We looked for a crystal among 11 films with (0001) faces that contain nickel whose surface energy is 2.22 J/m², with a tolerance of 0.05 J/m². Each candidate was calculated in turn with PBEsol in Quantum ESPRESSO 7.5.

The table below lists the mean nearest-neighbour distance of each candidate, taken from earlier calculations.

| candidate | crystal structure | film | mean nearest-neighbour distance (Å) |
|---|---|---|---|
| Fe3Ni2(0001) | R-3m | 8.1 Å | 2.3199 |
| CoNi2(0001) | P-3m1 | 18.0 Å | 2.4318 |
| NiPt2(0001) | CdI2 type | 19.4 Å | 2.5763 |
| Ni3Sn(0001) | P6_3/mmc | 4.2 Å | 2.4698 |
| Ni(0001) | hcp | 10.0 Å | 2.4335 |
| MnFe2Ni9(0001) | P-3m1 | 12.1 Å | 2.4439 |
| TiNi3(0001) | P6_3/mmc | 10.3 Å | 2.4502 |
| In3Ni2(0001) | P-3m1 | 10.6 Å | 2.6159 |
| Fe2Ni(0001) | CdI2 type | 7.2 Å | 2.3460 |
| TiNiO3(0001) | R-3 | 13.6 Å | 1.8844 |
| Al2Ni9Ge(0001) | P-3m1 | 18.3 Å | 2.4635 |

To pick candidates, we used a trend from earlier results for films with (0001) faces that contain nickel. There, a larger mean nearest-neighbour distance mostly comes with a lower surface energy. We started with Ni3Sn(0001), which gives 1.64 J/m². The result is too low. Fe2Ni(0001), with a mean nearest-neighbour distance of 2.3460 Å, is a candidate with a smaller mean nearest-neighbour distance, and it gives 2.58 J/m². Drawing a straight line through the two latest results, we expect the target near a mean nearest-neighbour distance of 2.3934 Å. The closest remaining candidate is CoNi2(0001) at 2.4318 Å, which gives 2.23 J/m². This crystal fits the target of 2.22 J/m², and the search ends after three runs.